Among 9 crystals of three elements, we seek one whose density is 6.41 g/cm³, to within 0.20 g/cm³. Each candidate is calculated in turn with PBE, using VASP 6.6.1. The mean atomic mass of each candidate is already known and is listed below.

```
candidate         mean atomic mass (u)
Au2BC2 (I4/mmm)                   85.8
Nd2SbO2 (I4/mmm)                  88.4
ZrPd6Mo (Pmm2)                   103.2
Ca2CrO4 (I4/mmm)                  28.0
MnNi2O3 (P-3m1)                   36.7
SrPdPt (P-4m2)                   129.7
ScInO3 (Pna2_1)                   41.6
WGeO4 (Pnna)                      53.4
InB3N4 (P-43m)                    25.4
```

For crystals of three elements, earlier results indicate that the density is mostly higher where the mean atomic mass is higher. The choice of candidate is guided accordingly.

The first calculation, for ScInO3, yields a density of 5.65 g/cm³.

As the result is too low, we proceed to WGeO4, whose mean atomic mass of 53.4 u is higher. The calculation gives 6.48 g/cm³.

This crystal is therefore the one sought, and the search ends here.